Among 11 crystals that contain lead, which one has an elastic constant C33 of 110.03 GPa? The tolerance is 6.00 GPa. Candidates are calculated one after another with SevenNet-0 in SevenNet 0.13.0.

Earlier calculations give the formation energy for every candidate. The following table lists them.

```
candidate,structure,formation energy (eV/atom)
Zr2SnPbO6,R3m,-2.4652
Sc2SnPbO6,R3,-2.4604
ZnPb2Te3,P-3m1,-0.3493
BaPbBr2F2,R-3m,-2.1739
ZnAlPb,P4mm,0.1522
TiTaPb2O6,P4/mmm,-2.2434
Zn5PbSe6,P3m1,-0.6592
Mn6GaPbC2,P4/mmm,0.0002
Si2Sn2Pb,R3m,0.2832
GePbB2O6,R-3,-1.9983
Sr2ZrPbO6,P4mm,-2.4460
```

Among crystals that contain lead, a higher formation energy mostly goes with a lower elastic constant C33. The search uses this rule to choose the next candidate. We start with ZnPb2Te3. The calculation gives 64.54 GPa. Too low, so we move to a lower formation energy. The candidate is Zn5PbSe6, at -0.6592 eV/atom. The calculation yields 90.97 GPa. The result falls short of the target. So we choose GePbB2O6, whose formation energy is lower at -1.9983 eV/atom. Its result is 116.67 GPa. After three runs, the screening stops without a suitable crystal. The wanted formation energy should lie between -1.9983 eV/atom and -0.6592 eV/atom, given the results and the rule that guided the search. No candidate left to try falls inside this window. The nearest value came from GePbB2O6, with 116.67 GPa.